# Search for the strain along [010] under uniaxial stress that gives TiTa2VC4 (C2/m) a target volume per atom

The question is at which strain along [010] under uniaxial stress the volume per atom of TiTa2VC4 (C2/m) reaches 10.137 Å³, within 0.010 Å³. Calculations with PBEsol in VASP answer it. Runs are possible only at the following settings: -2, -1, 0, +1 and +2 %.

At 0 %, the first run gives 10.185 Å³. The current value is too high. It is known that stretching a crystal usually gives it more volume. The next setting is chosen on that basis. The run uses -2 %. It gives 10.078 Å³. A straight line through the last two runs reaches the target at about -0.9 %. The nearest available setting is -1 %. It gives 10.131 Å³. This lies within the tolerance. The search ends after three runs.